# Matching a desired in-plane Young's modulus within a set of single layers

Which of 9 single layers reaches an in-plane Young's modulus of 66.9 N/m, within 2.0 N/m? To answer this, I computed the in-plane Young's modulus of one candidate at a time with PBE+D3 in GPAW 26.7.0. Earlier calculations provide the mean nearest-neighbour distance for each of the candidates. These values are collected in the table below.

```
candidate  mean nearest-neighbour distance (Å)
AlBSb2                                  2.2634
PbI2                                    3.2591
GaS                                     2.3631
SnI2                                    3.2063
GaTe                                    2.5710
AlBN2                                   1.5396
GaSe                                    2.4726
GaInS2                                  2.4537
GaInTe2                                 2.6973
```

For single layers, previous results indicate that the in-plane Young's modulus is mostly lower when the mean nearest-neighbour distance is larger. This guided my selection.

I began with GaS and found an in-plane Young's modulus of 78.0 N/m. This is too high, so I turned to a crystal with a larger mean nearest-neighbour distance: GaSe, whose mean nearest-neighbour distance is 2.4726 Å. It gave 67.4 N/m. This crystal is therefore the one I was looking for.